# Search over shear strain between [001] and [100] for the mean nearest-neighbour distance of Ti2TaRu3 (Cmmm)

The question is which shear strain between [001] and [100] brings the mean nearest-neighbour distance of Ti2TaRu3 (Cmmm) to 2.643 Å, within 0.001 Å. It is answered with PBEsol in VASP. Values are available at 0, +0.75, +1.5 and +2.25 %. Other settings have no entries.

The search begins at 0 %, with a result of 2.657 Å.

At the end setting of the first run, the value was too high. So the search can only move one way. +0.75 % comes next, with a result of 2.650 Å.

The last two runs give a linear estimate of about +1.50 %. The next run is at +1.5 %, the nearest available setting. It gives 2.644 Å.

That is within the tolerance. In total the search took three runs.